# Search over pressure for a target density of Ga2B2AsN3 (Pmm2)

Calculations with r2SCAN+rVV10 in the unnamed plane-wave code were used to find at which pressure the density of Ga2B2AsN3 (Pmm2) came to 4.22 g/cm³, within 0.02 g/cm³. The calculations could be set up only at the following settings: 0, 1, 2, 3 and 4 GPa.

The first calculation was done at 0 GPa and gave 4.07 g/cm³.
The value so far was too low. Since pressure raises the density, the next run used 2 GPa, which gave 4.32 g/cm³.
The straight line through the two latest points met the target at about 1.2 GPa. At 1 GPa, the nearest available setting, the result was 4.21 g/cm³.
That value was close enough to 4.22 g/cm³, and the search stopped there, having taken three runs.